Crystals that contain zirconium screened by formation energy

We search 13 crystals that contain zirconium for a crystal whose formation energy is -0.453 eV/atom to within 0.100 eV/atom. Each candidate is calculated separately with PBEsol, using Quantum ESPRESSO. The mean nearest-neighbour distance of each candidate is known from earlier calculations and is listed in the table below.

| candidate | structure | mean nearest-neighbour distance (Å) |
|---|---|---|
| Zr2HfSi3N8 | P1 | 1.8071 |
| Zr3GaMo3Sn | R3 | 2.6436 |
| ZrIrAs | half-Heusler | 2.6370 |
| ZrHfO4 | Pmc2_1 | 1.9865 |
| Zr3Ta2CrC6 | P3m1 | 2.2234 |
| ZrTaC2 | P4/mmm | 2.2675 |
| ZrHfAl4C5 | R3m | 2.0796 |
| Zr2SiGeO8 | Pm | 1.9016 |
| ZrTiSiGe | P2_1/m | 2.5583 |
| ZrS2 | P2_1/c | 2.5189 |
| ZrHf4C5 | Immm | 2.3056 |
| ZrCdO3 | R3c | 2.0876 |
| Zr4Ge3Sn | P3m1 | 2.6921 |

Among crystals that contain zirconium, a larger mean nearest-neighbour distance has mostly gone with a higher formation energy in earlier results. This guides which candidate to try next. First, Zr2HfSi3N8 is calculated, with a result of -1.269 eV/atom. Because the last result is too low, the next choice is ZrHfAl4C5, a crystal with a larger mean nearest-neighbour distance (2.0796 Å). It gives -0.420 eV/atom. This crystal therefore meets the target of -0.453 eV/atom, and the search is complete.